## Screening the minimum direct gap of crystals of space group R3m

The question is which of 10 crystals of space group R3m has a minimum direct gap of 1.423 eV, within 0.070 eV. The minimum direct gap is calculated with r2SCAN+rVV10 in VASP 6.6.1, one candidate at a time. The crystal structures had been relaxed beforehand with PBEsol. The search can draw on the mean atomic mass, which is known for every candidate:

| candidate | mean atomic mass (u) |
|---|---|
| MgCdGe2O4 | 43 |
| Sc2AlGa2N5 | 33 |
| HfSiC2 | 58 |
| Zn3HgPbS5 | 76 |
| GaInAsP | 73 |
| ZrSi2N4 | 29 |
| YSc3InN5 | 41 |
| TiSi2N4 | 23 |
| HfSi2N4 | 42 |
| Zn4HgTe5 | 110 |

For crystals of space group R3m, earlier results link a higher mean atomic mass with a smaller minimum direct gap in most cases, which indicates where to look next. First, Zn4HgTe5 is calculated, giving a minimum direct gap of 0.938 eV. The value is too low, which points to a lower mean atomic mass. The next candidate, Zn3HgPbS5 at 76 u, gives 1.471 eV. This crystal is the one sought, which ends the search after two runs.